Suppose we want the mean nearest-neighbour distance of Al2SeS (single layer) to be 2.411 Å, within 0.002 Å. At which biaxial strain in its plane does this happen? We find out through calculations with PBE, run in GPAW. Only -2, -1, 0, +1 and +2 % are available as settings for the runs, and any answer must be chosen from among them.

A first run at -2 % gives us 2.381 Å. Because the current value is too low, we need to push it the other way. Here a basic physical fact helps: stretching a crystal usually moves its atoms apart. Following it, we choose 0 % and obtain 2.402 Å.

A straight line through the last two runs reaches the target at about +0.9 %. The nearest setting available is +1 %, and it gives 2.412 Å. The result lies within the tolerance, which means the search is finished. Reaching 2.411 Å took three runs.